Among 11 crystals of space group Pm, which reaches a formation energy of -0.805 eV/atom to within 0.030 eV/atom? VASP calculations with rev-vdW-DF2, one candidate at a time, will tell. The candidates and their known mean atomic mass:

```
candidate     mean atomic mass (u)
MgSnO2                       43.75
GePbSeS                      97.72
Zr2Sn2Se3S5                  68.09
Bi3SbTe4Se2                 141.70
SnPbTeSe                    133.12
Sn4Te2Se3O3                  84.58
Ta3WTe7Se                   141.57
W4Te5S3                     122.46
WMo3Te3Se3S2                 96.29
W4TeSe4S3                   106.25
W2Mo2Te6SeS                 119.68
```

In earlier results for crystals of space group Pm, mean atomic masses and formation energies mostly rise together: a higher mean atomic mass, a higher formation energy. The selection follows this trend.

1. The first candidate is WMo3Te3Se3S2, with a formation energy of -0.551 eV/atom.
2. Too high, so next comes a crystal with a lower mean atomic mass: Sn4Te2Se3O3, at 84.58 u. It gives -0.619 eV/atom.
3. Linear estimate: mean atomic mass ≈ 52.55 u. Closest remaining candidate: MgSnO2, at 43.75 u. Result: -1.925 eV/atom.
4. From the last two results, a linear estimate puts the target near a mean atomic mass of 78.77 u. The next candidate is therefore Zr2Sn2Se3S5, with 68.09 u. It gives -0.953 eV/atom.

Outcome after four runs: no hit. The expected range for the mean atomic mass is 68.09 u to 84.58 u, and no candidate left untried lies in it. The value for Zr2Sn2Se3S5 came closest, at -0.953 eV/atom.